## Tuning the mean nearest-neighbour distance of Ga2O3 (C2/m) by biaxial strain in the (001) plane

Using the unnamed code with r2SCAN, I determine at which biaxial strain in the (001) plane the mean nearest-neighbour distance of Ga2O3 (C2/m) is 1.8461 Å, to within 0.0008 Å. I can run the calculations only at the following settings: -3, -2, -1 and 0 %.

Run 1 is at 0 %. It gives 1.8621 Å. The last run left the value too high. Given that stretching a crystal usually moves its atoms apart, the next setting should be −1 %. With it I get 1.8563 Å. Drawing a straight line through the last two runs puts the target at roughly −2.8 %. I take −3 %, the nearest available, and get 1.8466 Å. This is within the tolerance, so I stop here.

The table below lists all runs described above, in the order in which I made them.

```
strain (%),mean nearest-neighbour distance (Å)
0,1.8621
-1,1.8563
-3,1.8466
```